### Matching a required transverse speed of sound within a set of crystals that contain iodine

Among 12 crystals that contain iodine, we look for one whose transverse speed of sound is 1.2 km/s, to within 0.1 km/s. Each candidate is calculated in turn with SevenNet-l3i5, using SevenNet.

We begin from the volume per atom of the candidates, available from earlier calculations and listed below.

```
candidate   structure  volume per atom (Å³)
CuAgHgI4         P222                 37.83
Na2HIO           Pnma                 25.22
SrZrI2          P-3m1                 29.99
Cs2HfI3Br3        R3m                 43.82
Cs2TiI3Br3        R3m                 42.03
AlGaI6O18          P3                 15.13
BaSrIN            R3m                 30.29
K2Na2I2O       I4/mmm                 32.39
SrHfI2          P-3m1                 29.54
Ni2PI          Pmn2_1                 18.17
Ca4TeCI2         C2/m                 30.41
CuI          wurtzite                 27.87
```

Among crystals that contain iodine, a larger volume per atom has mostly gone together with a lower transverse speed of sound in earlier results, and the search makes use of this.

The search starts with SrHfI2. Its transverse speed of sound is 1.9 km/s.

Since the value is too high, the next candidate is Cs2HfI3Br3, with a larger volume per atom of 43.82 Å³. Its result is 0.9 km/s.

A linear estimate from the last two results places the target near a volume per atom of 39.54 Å³. The closest candidate left is CuAgHgI4, with 37.83 Å³. It yields 1.0 km/s.

The result lies below the target. We therefore turn to a crystal with a smaller volume per atom, namely K2Na2I2O (32.39 Å³), and obtain 1.6 km/s.

The search therefore finishes without finding the crystal it was meant to find. From the values obtained and the rule behind the choice of candidates, one expects that crystal to have a volume per atom in the range from 32.39 Å³ to 37.83 Å³. The candidates still untried all lie outside this range. The closest value seen so far is 1.0 km/s, obtained for CuAgHgI4.